The uniaxial strain along z at which ZnSiP2 (chalcopyrite) reaches a target pressure

Runs with PBEsol in the unnamed plane-wave code are used to determine the uniaxial strain along z at which ZnSiP2 (chalcopyrite) has a pressure of -1.37 GPa, within 0.10 GPa. Calculations are available only at +0.75, +1.5, +2.25 and +3 %.

A first run at +2.25 % yields -1.99 GPa. At this stage the result is too low. It is known that stretching a crystal lowers the pressure in it, so the search moved to +0.75 %, which gave -0.69 GPa. A straight line through the last two runs reaches the target at about +1.53 %. The nearest available setting is +1.5 %, which gives -1.35 GPa. The result is within the tolerance, and no further runs are needed.